## Finding the pressure at which W2SO9 (Cmmm) reaches a target volume per atom

Which pressure gives W2SO9 (Cmmm) a volume per atom of 13.46 Å³, allowing 0.03 Å³? The answer comes from calculations with BLYP, run in SIESTA. Runs can only be done at 0, 1.5, 3 and 6 GPa. Nothing in between is available.

Starting at 0 GPa, the calculation returns 14.06 Å³.

We know that pressure lowers the volume per atom. With the value so far too high, the next setting to try is 1.5 GPa. It gives 13.89 Å³.

A straight line through the last two runs reaches the target at about 5.3 GPa. The nearest available setting is 6 GPa, which gives 13.48 Å³.

This meets the tolerance, which ends the search after three runs.